### The pressure that gives Ga2B3As2N3 (Cm) a chosen lattice parameter c

For Ga2B3As2N3 (Cm), the lattice parameter c depends on pressure. The aim is a value of 7.669 Å, within 0.004 Å. The calculations are done with PBE in VASP. The settings at which a calculation may be performed are restricted to 0, 2, 4 and 6 GPa.

The first run is at 4 GPa. It gives 7.695 Å. So far the result was too high. It is known that pressure usually shortens the lattice parameters. That pointed to 6 GPa as the next setting. The run gave 7.670 Å. This result is within the tolerance. In total the search used two runs.